At which biaxial strain in the (0001) plane does the minimum direct gap of Al2SbAs (R3m) reach 0.298 eV? We allow a tolerance of 0.004 eV and find the answer with WC calculations in Elk. Before these calculations, the crystal structures had been relaxed with PBE. To answer this, we work with a short list of settings: -2.4, -1.6, -0.8 and 0 %. No other settings can be used for the runs.

The search starts at -0.8 %, where the result is 0.329 eV. The value is above the target. With only one result, we do not yet know which direction lowers it, so we try -1.6 % next and get 0.357 eV.

A linear estimate from the last two runs puts the target at about +0.09 %. The nearest setting we can use is 0 %, which gives 0.296 eV. Because this is within the tolerance, the search is finished after three runs.

For reference, here are all the runs from this example, listed in the order they were made.

| strain (%) | minimum direct gap (eV) |
|---|---|
| -0.8 | 0.329 |
| -1.6 | 0.357 |
| 0 | 0.296 |